### Finding the biaxial strain in the (001) plane at which Sc2AlInN4 (Pmmm) reaches a target volume per atom

Target: a volume per atom of 11.465 Å³ for Sc2AlInN4 (Pmmm), with a tolerance of 0.030 Å³. We vary the biaxial strain in the (001) plane and calculate each case with PET-OMat-S in UPET 0.3.1. The available runs are at -1.5, -0.75, 0, +0.75 and +1.5 % only.

At 0 % the result is 11.201 Å³.

So far the result is too low. The physics helps here: stretching a crystal usually gives it more volume. Following that, we run +0.75 % and obtain 11.329 Å³.

A straight line through the last two runs reaches the target at about +1.55 %. The nearest available setting is +1.5 %, and it gives 11.462 Å³.

That lands within the tolerance around the target 11.465 Å³, and we stop.